# Finding the biaxial strain in the (110) plane that gives Zr3TiO8 (I-42m) the wanted strain normal to the plane

At which biaxial strain in the (110) plane does the strain normal to the plane of Zr3TiO8 (I-42m) come to 1.54 %, within 0.30 %? We answer this with SevenNet-l3i5 calculations in SevenNet 0.13.0. Calculations are only available at the following settings: -2, -1, +1 and +2 %.

The first run, at +1 %, gives -1.45 %.

The value so far is too low. Since a crystal that is stretched in a plane usually gets thinner across it, the next setting to try is -1 %, which gave 1.45 %. This is close enough to the target of 1.54 %, and the search ends after two runs.